The aim is to find the biaxial strain in the (001) plane at which WMo (CsCl type) has a Fermi velocity of 6.18 ×10⁵ m/s, to within 0.02 ×10⁵ m/s. Calculations use PBE in Elk. Calculations can be done at -0.75, 0, +0.75 and +1.5 % only, which sets the resolution of the answer.

The search begins at +0.75 %, which gives 6.14 ×10⁵ m/s.

The result falls short of the target. To find the direction, we run at 0 % and obtain 6.25 ×10⁵ m/s. No setting meets the tolerance. The target of 6.18 ×10⁵ m/s lies between the results for 0 % and +0.75 %, which are neighbouring settings, but neither is close enough. The nearer one is +0.75 %, with 6.14 ×10⁵ m/s. A straight line between the two results reaches the target at about +0.48 %.